### The shear strain between [001] and [100] that gives TaW2Mo2 (Fmm2) a chosen mean nearest-neighbour distance

This entry finds the shear strain between [001] and [100] at which the mean nearest-neighbour distance of TaW2Mo2 (Fmm2) reaches 2.714 Å, within 0.001 Å. Calculations with PET-OMat-S in UPET 0.3.1 supply each value. Runs are possible at 0, +0.75, +1.5 and +2.25 % only.

The search begins at 0 %, which yields 2.738 Å. The first result, from a setting at the end of the range, lies above the target. The remaining settings all lie on one side, and the search picks +1.5 % from them. This run returns 2.723 Å.

A straight line through the last two runs reaches the target at about +2.40 %. The nearest available setting is +2.25 %, and it gives 2.713 Å. This lies within the tolerance, so the search stops here.

All runs appear below in the sequence in which they were carried out.

```
strain (%)	mean nearest-neighbour distance (Å)
0	2.738
1.5	2.723
2.25	2.713
```